# The biaxial strain in the (010) plane at which Si9GeC2 (Cm) reaches a chosen in-plane stress

For Si9GeC2 (Cm), the aim was to find the biaxial strain in the (010) plane at which the in-plane stress reaches 7.03 GPa, to within 0.70 GPa. The calculations were made with PET-OMAD-S in UPET 0.3.1. As it stands, we can compute results at -3, -1.5, +1.5 and +3 % and at no other settings.

At -1.5 %, the first calculation gave -3.43 GPa.

It is known that more stretching needs more tensile stress. As the value was too low, the next run used +1.5 %, and the result was 3.54 GPa.

Drawing a straight line through the last two results, one arrives at about +3.0 %. The closest setting available is +3 %, and it gave 6.70 GPa.

With this result the target is met within the tolerance, after three runs.